Aim: find the biaxial strain in the (0001) plane at which Nb3V3Sn2 (R32) has a density of states near the Fermi level of 1.39 states/eV per atom (tolerance 0.01 states/eV per atom). Method: LDA, run in GPAW. Calculations are limited to the settings -0.8, 0, +0.8 and +1.6 %.

The first calculation, at 0 %, comes out at 1.37 states/eV per atom. The value is too low, but a single run gives no direction. Tried -0.8 % next and got 1.42 states/eV per atom. No setting meets the tolerance. -0.8 % and 0 % are neighbours and the target of 1.39 states/eV per atom lies between their results, but neither is close enough. Closest is 0 %, at 1.37 states/eV per atom. A straight line between the two reaches the target at about -0.32 %.